Problem: find the pressure for which the density of TiSiO4 (F-43m) is 1.90 g/cm³, within 0.01 g/cm³. Method: calculations with MACE-MPA-0+D3(BJ), carried out in MACE. We are restricted to runs at 0, 2, 4 and 6 GPa.

Starting at 0 GPa, we obtain 1.87 g/cm³. It is known that pressure raises the density. Since the value so far is too low, this points the search toward 2 GPa, and that setting gives 1.90 g/cm³. This meets the target of 1.90 g/cm³ within the tolerance, and the search ends.